## Which biaxial strain in the (100) plane sets the mean nearest-neighbour distance of TaNbMo2P4 (Imm2) to a given value

For TaNbMo2P4 (Imm2), I searched for the biaxial strain in the (100) plane that gives a mean nearest-neighbour distance of 2.4648 Å within 0.0020 Å, using PET-OMat-S in UPET. The setting can only take the values -1.6, -0.8, 0, +0.8 and +1.6 %.

The initial calculation at +0.8 % gives 2.4958 Å. Current result: too high. Stretching a crystal usually moves its atoms apart, so the correction points one way, and −0.8 % is the next run. It gives 2.4762 Å.

From a linear estimate the target lies at about −1.73 %, so next is −1.6 %, the closest available. It gives 2.4635 Å. The target was 2.4648 Å, and this result is within the tolerance, which ends the search.